**Screening of crystals that contain aluminium for a chosen effective electron mass**

Which of 14 crystals that contain aluminium comes to an effective electron mass of 0.426 mₑ, within 0.020 mₑ? Calculations with PBE in GPAW, made one candidate at a time, answer this. The table below lists the minimum direct gap of each candidate, taken from earlier calculations.

| candidate | structure | minimum direct gap (eV) |
|---|---|---|
| Al8Sb3As5 | Cm | 0.67 |
| CsAlH4 | I-4m2 | 4.51 |
| Al3InO6 | Cm | 2.60 |
| Al2Ga4Sb3P3 | P-4m2 | 0.30 |
| Zn2AlCuSe4 | I-42m | 0.82 |
| GaAl3As4 | P-43m | 1.15 |
| AlGaInAs3 | Imm2 | 0.30 |
| YAlO3 | cubic perovskite | 3.44 |
| InAlN2 | P4/mmm | 2.12 |
| Al4InSb5 | Imm2 | 0.80 |
| Al2GaSb2P | Cm | 0.84 |
| AlInCO | P6_3mc | 0.30 |
| Al2InSb3 | I-4m2 | 0.61 |
| AlIn2N3 | I-4m2 | 0.43 |

For crystals that contain aluminium, earlier results indicate that the effective electron mass is mostly larger where the minimum direct gap is larger. I chose the candidates accordingly. A first calculation for Al2InSb3 gave 0.043 mₑ. To bring the value up, I chose CsAlH4, whose minimum direct gap is larger at 4.51 eV. Its result was 0.480 mₑ. A straight line through the last two results put the target at a minimum direct gap of about 4.03 eV. Of the remaining candidates, YAlO3 came nearest (3.44 eV) and gave 0.470 mₑ. The value was too high. Al3InO6 has a smaller minimum direct gap (2.60 eV) and gave 0.337 mₑ. The results and the search rule place the wanted crystal at a minimum direct gap between 2.60 eV and 3.44 eV. Because no untried candidate lies in that range, the search ends here after four runs. Of the crystals computed, YAlO3 came nearest, at 0.470 mₑ.